Among 12 films that contain bismuth, we seek one whose band gap is 2.879 eV within 0.100 eV, calculating candidates one by one with r2SCAN in the unnamed plane-wave code.

The mean nearest-neighbour distance of every candidate is already known from previous calculations. The values are as follows.

```
candidate,crystal structure,film,mean nearest-neighbour distance (Å)
CuBi(11-20),NiAs type,6.6 Å,2.66
Sr2SnBiP2(110),P4mm,6.3 Å,2.68
Sr2ScBiO6(11-20),R-3,5.8 Å,2.09
BiSb2I2Br(100),P2_1,8.7 Å,2.82
Ti10Ta5Bi3As2(110),–,"12 Å, As at the surface",2.79
NbBiO4(110),Cmc2_1,7.6 Å,1.97
NaBiO3(11-20),R-3,8.4 Å,2.11
Bi2TeO2(101),I4/mmm,11.4 Å,2.39
SnBi2(11-20),–,"14 Å, Sn at the surface",3.01
Bi2SeO6(110),Ccce,8.0 Å,1.89
LaBiTeO2(100),I4mm,8.1 Å,2.38
Ga4CdBi4S(010),R3m,4.4 Å,2.59
```

In earlier results for films that contain bismuth, the mean nearest-neighbour distances and band gaps have mostly moved in opposite directions, a larger mean nearest-neighbour distance usually meaning a smaller band gap. The selection follows this pattern.

Starting with Sr2ScBiO6(11-20), one obtains a band gap of 1.829 eV. This is too low, so a crystal with a smaller mean nearest-neighbour distance is taken next: Bi2SeO6(110), whose mean nearest-neighbour distance is 1.89 Å. It gives 3.145 eV. A linear estimate places the target at a mean nearest-neighbour distance of about 1.93 Å, and the remaining candidate nearest to it is NbBiO4(110), whose mean nearest-neighbour distance is 1.97 Å. Its result is 2.900 eV. This is the crystal that was looked for, and no further candidates need be examined.